# Picking out a crystal with the right formation energy from crystals of three elements

We have 11 crystals of three elements, and we want to find one with a formation energy of -0.7183 eV/atom, within 0.1000 eV/atom. The formation energy is calculated with PBEsol in VASP 6.6.1, one candidate at a time.

For each candidate, the mean nearest-neighbour distance is already known from earlier calculations. The table that follows lists them.

<table>
<tr><th>candidate</th><th>structure</th><th>mean nearest-neighbour distance (Å)</th></tr>
<tr><td>Hf2SnO6</td><td>P-3m1</td><td>2.172</td></tr>
<tr><td>LaCuSb2</td><td>P4/nmm</td><td>2.899</td></tr>
<tr><td>Hf2TiO6</td><td>Immm</td><td>2.112</td></tr>
<tr><td>GeSn3Te4</td><td>R3m</td><td>2.958</td></tr>
<tr><td>Al4Bi3As</td><td>P-4m2</td><td>2.656</td></tr>
<tr><td>HfP2S6</td><td>Fdd2</td><td>2.082</td></tr>
<tr><td>LiMg14Zr</td><td>Amm2</td><td>3.083</td></tr>
<tr><td>MnFe2Si</td><td>Heusler</td><td>2.391</td></tr>
<tr><td>YGaN2</td><td>I4_1/amd</td><td>2.042</td></tr>
<tr><td>Fe6NiAg</td><td>P-6m2</td><td>2.434</td></tr>
<tr><td>TaNbP2</td><td>Imm2</td><td>2.513</td></tr>
</table>

Earlier results for crystals of three elements show that those with a larger mean nearest-neighbour distance mostly have a higher formation energy as well. We can use this to guide our choice among the candidates.

We begin the search with Hf2SnO6. The result is -2.9236 eV/atom. Too low. So the next pick has a larger mean nearest-neighbour distance. LaCuSb2, with 2.899 Å, gives -0.7581 eV/atom. LaCuSb2 meets the target with -0.7581 eV/atom. The search took two runs.